TiCo3 (Cu3Au type): matching a target net spin moment per atom by varying the biaxial strain in the (110) plane

The question was at which biaxial strain in the (110) plane the net spin moment per atom of TiCo3 (Cu3Au type) reached 0.067 μB, within 0.009 μB. We answered it with LDA+SOC calculations in VASP. A prior relaxation with PBEsol supplied the crystal structures. We could run the calculations at -3, -1.5, 0, +1.5 and +3 % and at no other settings.

We started at -3 %. The result was 0.028 μB. The first run had used the setting at one end of the range. Its result was too low. Only settings on one side were left. The next was 0 %. It gave 0.091 μB. A linear estimate put the target at about -1.1 %. The next run used -1.5 %, the nearest setting. Result: 0.069 μB. This was within the tolerance. The search stopped.